The aim here is to find the biaxial strain in the (001) plane at which NbMo (Cmm2) has a density of 9.72 g/cm³, give or take 0.01 g/cm³. Each run uses PET-OMAD-S in UPET. For this, the options are -1.5, -1, -0.5 and 0 %, with nothing outside that list.

First up is -1 %, giving 9.67 g/cm³. So far the result is too low, and stretching a crystal usually lowers its density. That points to -1.5 %, and the run there gives 9.71 g/cm³. That falls within tolerance, which finishes the search in two runs.